# Locating the biaxial strain in the (010) plane at which ZrSnSe2S2 (Cm) reaches a target density

This section describes a search: at which biaxial strain in the (010) plane does the density of ZrSnSe2S2 (Cm) come to 4.50 g/cm³, within 0.02 g/cm³? The calculations were done with PET-MAD-S 1.6, using UPET. The choice is limited to -3, -1.5, 0, +1.5 and +3 %. Runs at other settings are not possible.

The search begins at 0 %, with a result of 4.69 g/cm³.

The result so far is too high, and stretching a crystal usually lowers its density. On that basis the search continues with +3 %, which returns 4.49 g/cm³. This is within the tolerance, so the search ends here.